In this example we ask at which pressure the density of SiO2 (P3_221) reaches 3.22 g/cm³, within 0.03 g/cm³. We answer the question with calculations using non-SCC DFTB in DFTB+ 25.1. In the present case, a calculation can be run at 0, 4, 8 and 12 GPa only.

A first calculation is made at 0 GPa. The result is 2.70 g/cm³. Our result is too low, and we use what is known to decide the next step. As pressure raises the density, the appropriate setting is 8 GPa. With it we obtain 3.20 g/cm³. This is within the tolerance of the target, so the search ends here after two runs.